Searching crystals that contain iridium for a wanted maximum zone-centre phonon frequency without LO shift

We look for a crystal with a maximum zone-centre phonon frequency without LO shift of 176 cm⁻¹, within 10 cm⁻¹. There are 12 crystals that contain iridium to choose from. Each candidate is calculated on its own, with PBEsol in CP2K. Here is the mean nearest-neighbour distance for each candidate, taken from earlier calculations.

| candidate | mean nearest-neighbour distance (Å) |
|---|---|
| Hg2Ir (P4/mmm) | 2.752 |
| NbRhIr2 (P4/mmm) | 2.738 |
| YIr (CsCl type) | 2.936 |
| LaIrPb3 (I4mm) | 2.836 |
| Al2Ir (I4/mmm) | 2.623 |
| IrSb3 (Im-3) | 2.649 |
| NbCoIrRu (Pmmm) | 2.670 |
| IrSi (CsCl type) | 2.578 |
| IrMoSi (half-Heusler) | 2.518 |
| CaIr2As2 (I4/mmm) | 2.619 |
| Ir2P (antifluorite) | 2.396 |
| NiIrSi4 (P4/mmm) | 2.375 |

Earlier results for crystals that contain iridium show a pattern. Those with a larger mean nearest-neighbour distance mostly have a lower maximum zone-centre phonon frequency without LO shift. This guides our choice.

The first candidate is IrMoSi. The calculation gives 304 cm⁻¹. The value is above the target. So the next crystal should have a larger mean nearest-neighbour distance. NbRhIr2 has 2.738 Å, and it gives 206 cm⁻¹. A straight line through the last two results reaches the target at a mean nearest-neighbour distance of about 2.805 Å. The nearest remaining candidate is LaIrPb3, with 2.836 Å. We get 171 cm⁻¹. This value is close enough to 176 cm⁻¹. We have found our crystal.